We sought the pressure at which the density of AlFe3 (Fm-3m) reaches 6.98 g/cm³, within 0.02 g/cm³. The density was calculated with MEAM in LAMMPS 22 Jul 2025. Only 0, 2.5, 5 and 10 GPa are available as settings for the runs.

A first calculation at 0 GPa yields 6.77 g/cm³.
It is known that pressure raises the density. The result so far was too low, so the next setting was 5 GPa. This gave 6.98 g/cm³.
This is within the tolerance, and the search ends.